Which of 15 crystals with the rock-salt structure has a mean nearest-neighbour distance of 2.767 Å, within 0.020 Å? The mean nearest-neighbour distance is calculated with PBEsol in VASP 6.6.1, one candidate at a time. Candidates with their known mean atomic mass:

| candidate | mean atomic mass (u) |
|---|---|
| CeO | 78.1 |
| VSi | 39.5 |
| YO | 52.5 |
| TiAs | 61.4 |
| CuS | 47.8 |
| BeSe | 44.0 |
| ZrP | 61.1 |
| AuBr | 138.4 |
| GaSe | 74.3 |
| DyP | 96.7 |
| SnS | 75.4 |
| TiC | 29.9 |
| TmP | 100.0 |
| ZnSe | 72.2 |
| KH | 20.1 |

Within crystals with the rock-salt structure, earlier results suggest that a higher mean atomic mass mostly means a larger mean nearest-neighbour distance. Candidates picked with that in mind.

Began with ZrP and got 2.618 Å.

Result below target. Next candidate CeO, whose mean atomic mass of 78.1 u is higher. It gives 2.457 Å.

This went the wrong way. CeO does not follow the rule, so there is more to it than the mean atomic mass. Search continues. Since the last result is too low, tried AuBr (a higher mean atomic mass, 138.4 u) and got 2.816 Å.

Result above target. Next candidate TmP, whose mean atomic mass of 100.0 u is lower. It gives 2.767 Å.

This crystal meets the target of 2.767 Å. Search ended after four runs.